Among 13 crystals of space group Amm2, I looked for one with an effective hole mass of 1.42 mₑ, within 0.06 mₑ, calculating the effective hole mass with PBE in GPAW 26.7.0 for one candidate at a time. All structures had first been relaxed with PBEsol, and the calculations were made on those. The table below lists the band gap of each candidate, as known from earlier calculations.

\begin{tabular}{lr}
\hline
candidate & band gap (eV) \\
\hline
MgCdH3F & 1.956 \\
AlGa3P4 & 1.589 \\
Ga4AsP3 & 1.386 \\
Rb2CaSnBrCl5 & 2.533 \\
BaHf2PbO6 & 3.716 \\
MgZnH3F & 1.677 \\
SrCaTi2O6 & 2.137 \\
BaZr2PbO6 & 3.488 \\
Na4CrSO8 & 2.762 \\
VPb2BiO6 & 1.222 \\
Cs2BaSnBr5Cl & 1.933 \\
Mg4H7F & 3.917 \\
AlIn3P4 & 1.138 \\
\hline
\end{tabular}

Earlier results for crystals of space group Amm2 show that those with a larger band gap mostly have a larger effective hole mass. I used this to guide the choice of candidates.

I began with AlIn3P4, whose effective hole mass came out as 0.20 mₑ.

This value is too low. A larger band gap was called for, so I chose Rb2CaSnBrCl5, at 2.533 eV, which gave 0.44 mₑ.

Since this falls short of the target, I turned to a crystal with a larger band gap, namely BaZr2PbO6 (3.488 eV), and obtained 1.43 mₑ.

The search can stop here, as this crystal matches the target value, 1.42 mₑ.